The aim was to find the share of Ga replaced by Al at which the density of GaP (zinc blende) reached 2.8 g/cm³ within 0.1 g/cm³. This was determined from PET-OMAD-S calculations in UPET 0.3.1. The grid of settings comprised 0, 25, 50, 75 and 100 % only.

The first run, at 100 %, gave 2.4 g/cm³. A value that was too low came from the first run, which used an extreme setting. The remaining settings all lay on one side, so 75 % was taken next, with a result of 2.8 g/cm³. This was within the tolerance, and the search ended.